Locating the biaxial strain in the (001) plane at which Ge3SnSe4 (Pm) attains a target strain normal to the plane

Calculations with rev-vdW-DF2 (VASP 6.6.1) are used to find the biaxial strain in the (001) plane that brings the strain normal to the plane of Ge3SnSe4 (Pm) to -1.476 %, within 0.100 %. Calculations are available only at the following settings: -3, -1.5, +1.5 and +3 %.

The first setting, -1.5 %, yields 0.635 %. The result so far is too high. Given that a crystal that is stretched in a plane usually gets thinner across it, +1.5 % is chosen next and yields -0.663 %. A linear fit to the two most recent results places the target near +3.4 %. At +3 %, the nearest setting available, the result is -1.420 %. As this is within tolerance of the target value, no further runs are needed.